Finding the share of N replaced by O that gives Al2Ga3N5 (Cm) the wanted maximum gap near the Fermi level

The question here is at which share of N replaced by O the maximum gap near the Fermi level of Al2Ga3N5 (Cm) reaches 2.105 eV, within 0.060 eV. I answer it with calculations using PBEsol in VASP 6.6.1. For reference, the settings that can be run are 0, 6.67, 10 and 20 %. Values in between cannot be computed directly.

First run: at 0 %, the value is 2.549 eV.

The value from the first run, taken at an end of the range, was too high. The settings left to try all lie on the same side of it. Of these, 10 % is next, with a result of 2.098 eV.

The target of 2.105 eV is now met within the tolerance, so the search ends after two runs.

Interpolated between the runs, 2.105 eV exactly corresponds to roughly 9.84 %.